**The pressure that brings AlIr (CsCl type) to a chosen entropy at 298 K**

This search looks for the pressure that gives AlIr (CsCl type) an entropy at 298 K of 26.58 J/(K·mol of atoms), within 0.08 J/(K·mol of atoms). Each run is a calculation with PBEsol in Quantum ESPRESSO. The calculations could be run only at 0, 2.5, 5 and 10 GPa.

We start at 2.5 GPa. The result is 26.98 J/(K·mol of atoms).

The result lies above the target. A second run, at 5 GPa, is needed to find the direction. It yields 26.56 J/(K·mol of atoms). This result is close enough to the target of 26.58 J/(K·mol of atoms). The search is over after two runs.